Pressure and the lattice parameter c of MoSeS (R3m)

The task is to find the pressure at which MoSeS (R3m) has a lattice parameter c of 17.655 Å, to within 0.040 Å. Calculations with PBE+D3(BJ), run in VASP, are used for this. Runs can be carried out at 0, 1, 2, 3 and 4 GPa, and at no other setting.

A first calculation at 2 GPa gives 17.963 Å. The current value is too high, and pressure usually shortens the lattice parameters. Accordingly, 3 GPa is chosen next. It gives 17.807 Å.

A straight line through the last two points puts the target near 4.0 GPa. We run at 4 GPa, the nearest available setting, and obtain 17.674 Å. This meets the target of 17.655 Å within the tolerance. The search is complete.

All runs described above are collected in the following table in the order of execution.

```
pressure (GPa)   c (Å)
2               17.963
3               17.807
4               17.674
```